**Finding the shear strain between [1-100] and [11-20] that gives Ba2LaSbO6 (R-3) a chosen minimum direct gap**

The task is to find the shear strain between [1-100] and [11-20] at which Ba2LaSbO6 (R-3) has a minimum direct gap of 4.051 eV, within 0.004 eV, using PBEsol in VASP. The choice is limited to 0, +0.75, +1.5 and +2.25 %, since runs are possible only there.

A first run at 0 % yields 4.070 eV. At the first setting, which lies at one end of those available, the value is too high. It follows that the next candidate is +1.5 %. This run gives 4.029 eV. By a straight line through the last two points the target lies at about +0.70 %. The run at +0.75 %, nearest to it, gives 4.050 eV. That is close enough to 4.051 eV. The search needed three runs in all.

The complete set of runs, in chronological order, is given in the table.

| strain (%) | minimum direct gap (eV) |
|---|---|
| 0 | 4.070 |
| 1.5 | 4.029 |
| 0.75 | 4.050 |